Using PBE in VASP, we calculate the ionisation energy of 12 films that contain carbon one after the other until one reaches 6.365 eV within 0.060 eV. For each candidate, the band gap is already known from previous calculations. The table collects these values.

```
candidate	crystal structure	film	band gap (eV)
VAlC2(11-20)	P3m1	6.8 Å	0.35
GePb4C3(11-20)	P3m1	7.9 Å	0.19
SnC(110)	zinc blende	10.7 Å, H-capped	1.49
BaMgC2O6(11-20)	R-3m	7.6 Å	3.80
Si2GeSnC2(010)	Cm	3.5 Å	1.30
LiBC5(010)	Amm2	11.5 Å	0.28
GeSn3C2(11-20)	P3m1	7.6 Å	0.31
Si3C(11-20)	R3m	3.4 Å	0.79
SnGeSiC(11-20)	R3m	7.5 Å	0.19
Li2CN2(100)	I4/mmm	5.6 Å	3.34
Si6GeC(11-20)	P3m1	7.4 Å	0.52
Si5SnC6(10-10)	P31m	14.3 Å	1.75
```

Earlier results for films that contain carbon show that those with a larger band gap mostly have a higher ionisation energy. This guides the choice of candidates.

The search starts with GeSn3C2(11-20). Its ionisation energy is 4.402 eV. We are below the target and move to BaMgC2O6(11-20), whose band gap of 3.80 eV is larger. This gives 6.368 eV. The result meets the target of 6.365 eV, so this crystal is the one sought.